# Selecting one of the crystals of space group R-3m that contain oxygen by elastic constant C33

The aim was to find, among 12 crystals of space group R-3m that contain oxygen, one whose elastic constant C33 is 625 GPa to within 20 GPa. I used LDA in VASP and calculated one candidate at a time. The following table shows, for every candidate, the mean nearest-neighbour distance known from earlier calculations.

| candidate | mean nearest-neighbour distance (Å) |
|---|---|
| SrCdO2 | 2.40 |
| Ca2Pt3O8 | 2.05 |
| LaCuO2 | 1.93 |
| Ba2Pt3O8 | 2.09 |
| AlAuO2 | 1.95 |
| AlCuO2 | 1.85 |
| SrCaO2 | 2.43 |
| NaInO2 | 2.24 |
| CuScO2 | 1.87 |
| Mg3ZnO4 | 2.08 |
| AlGaAu2O4 | 1.98 |
| SrMgO2 | 2.27 |

I relied on a trend seen in earlier results for crystals of space group R-3m that contain oxygen: where the mean nearest-neighbour distance is larger, the elastic constant C33 mostly falls.

1. A first run for AlGaAu2O4 gives 529 GPa.
2. Too low, so I looked for a smaller mean nearest-neighbour distance and took CuScO2 (1.87 Å). The result is 429 GPa.
3. Against the rule of thumb, CuScO2 took the result further from the target. The mean nearest-neighbour distance alone does not decide the outcome, and the search goes on. Since the result is too low, the next candidate has a smaller mean nearest-neighbour distance. I chose AlCuO2 (1.85 Å), which gives 637 GPa.

So this is the crystal that the search was meant to find, reached after three runs.